You want to know what pressure brings the minimum direct gap of HfSnO4 (R-3m) to 2.855 eV, give or take 0.010 eV. I find out with PBEsol in VASP. I can run the calculations at 0, 5, 10, 15 and 20 GPa and at no other settings.

Starting at 0 GPa, I get a value of 2.787 eV. A value below the target came from the very first run, which used an extreme setting. Only the settings on the opposite side are left, and 5 GPa is tried next, giving 2.853 eV. It falls within the tolerance, which ends the search after two runs.